# Adjusting pressure to obtain a given mean nearest-neighbour distance for Cs2GePbI6 (P4/mmm)

At which pressure does the mean nearest-neighbour distance of Cs2GePbI6 (P4/mmm) come to 3.09 Å, within 0.01 Å? I settle this with PBE calculations in VASP. The set of settings I can compute is fixed to 0, 1.5, 3 and 6 GPa, and no other setting can be checked.

My first calculation is at 0 GPa, with a result of 3.31 Å. The result so far is too high. Since pressure usually brings the atoms closer together, I move to 1.5 GPa, which gives 3.23 Å. From a straight line through the last two results, I expect the target near 4.1 GPa. At 3 GPa, the nearest setting I can use, the result is 3.17 Å. Drawing a straight line through the last two runs puts the target at roughly 5.0 GPa. I take 6 GPa, the nearest available, and get 3.08 Å. The result lies within the tolerance. I end the search after four runs.